I wanted one of 9 crystals that contain titanium with a mean nearest-neighbour distance of 1.93 Å, within 0.04 Å. The candidates were calculated one by one with PBE in VASP 6.6.1. For each candidate, the mean atomic mass is already available:

| candidate | structure | mean atomic mass (u) |
|---|---|---|
| TiTaC2 | R-3m | 63 |
| Ti2NiCuO6 | R3 | 31 |
| Ti2CdHg | Heusler | 102 |
| Ti3Pt | Pm-3n | 85 |
| TiCoNiAg | P4mm | 68 |
| Hf2Ti2CN | Pm | 80 |
| Ba2Ti2Te3Se3 | P-6m2 | 99 |
| ZrHfTi6N8 | Amm2 | 42 |
| NaTi2BiO6 | C2/m | 42 |

For crystals that contain titanium, earlier results suggest that those with a higher mean atomic mass mostly have a larger mean nearest-neighbour distance too. That helps narrow down which candidate to try.

ZrHfTi6N8 comes first, at 2.14 Å. Since the result is above the target, I picked a crystal with a lower mean atomic mass, Ti2NiCuO6 with 31 u, and got 1.92 Å. This one meets the target of 1.93 Å, so the search ends here after two runs.